The aim was to find the biaxial strain in the (001) plane at which the volume per atom of In2Ge2O7 (Fd-3m) reached 11.12 Å³, within 0.03 Å³. This was done with PBEsol calculations in VASP. Runs could be performed only at 0, +1.2, +2.4 and +3.6 %.

A first run was made at 0 % and gave 10.58 Å³. The result up to this point had been too low. As stretching a crystal usually gives it more volume, +2.4 % lay on the side that should correct this, and it gave 10.94 Å³.

Drawing a straight line through the last two results placed the target near +3.6 %. The closest setting available was +3.6 %, and it gave 11.12 Å³. This was within the tolerance, and the search ended there.